## Screening crystals of space group P4/nmm that contain indium for a given volume per atom

This brief looks among 12 crystals of space group P4/nmm that contain indium for one with a volume per atom of 25.33 Å³, with a tolerance of 0.50 Å³. Runs use PBEsol in VASP, one candidate at a time.

Known values of the mean atomic mass for the candidates:

```
candidate    mean atomic mass (u)
InCu2                        80.6
MnInNiCu                     73.0
In2AsP                       83.9
In2SbAs                     106.6
Na2InH4ClO4                  22.0
YIn2                        106.2
Na2InH4IO4                   29.6
YInPt2Sb                    143.1
InAuSn                      143.5
Na2InH4BrO4                  25.7
ZrIn                        103.0
MgInBi                      116.0
```

Earlier results for crystals of space group P4/nmm that contain indium show that those with a higher mean atomic mass mostly have a larger volume per atom. I use this to guide the choice.

My first run is for Na2InH4ClO4. The volume per atom is 13.13 Å³. That is too low, so I turn to a crystal with a higher mean atomic mass: MgInBi, at 116.0 u. It gives 27.89 Å³. A linear estimate places the target at about 99.7 u in mean atomic mass. Among the remaining crystals, ZrIn (103.0 u) is nearest. Its result is 22.40 Å³. From a straight line through the two latest results, the target lies near a mean atomic mass of 109.9 u. In2SbAs, with 106.6 u, is closest and gives 25.14 Å³. That puts it within the tolerance of the target, so this is the crystal sought, found after four runs.